Searching crystals of space group I-4m2 for a target mean nearest-neighbour distance

We screen 10 crystals of space group I-4m2 for a mean nearest-neighbour distance of 2.635 Å, with a tolerance of 0.040 Å. Each calculation uses PBE in Quantum ESPRESSO and treats a single candidate. Each candidate is listed with its known mean atomic mass.

```
candidate  mean atomic mass (u)
ScNbSi2O8                 26.84
AlIn2P3                   58.26
In5AsP4                   77.29
Al5AsP4                   33.37
Al3SbAs2                  58.76
Ga2InBi3                 146.87
HfTiO4                    48.39
Ga5AsP4                   54.74
B3PN2                     15.24
YCoCuP2                   54.67
```

Earlier results for crystals of space group I-4m2 show that a higher mean atomic mass mostly goes with a larger mean nearest-neighbour distance. This trend guides the choice of candidates. We start with B3PN2, which gives 1.679 Å. The result undershoots. A higher mean atomic mass should help, so we take Ga2InBi3 (146.87 u). It returns 2.828 Å. The result is too high. We therefore pick a crystal with a lower mean atomic mass: In5AsP4, at 77.29 u. It gives 2.592 Å. The search ends without a match. The results so far and the search rule place the wanted crystal at a mean atomic mass between 77.29 u and 146.87 u. No untried candidate has a mean atomic mass in that range. The closest result was that of In5AsP4, at 2.592 Å.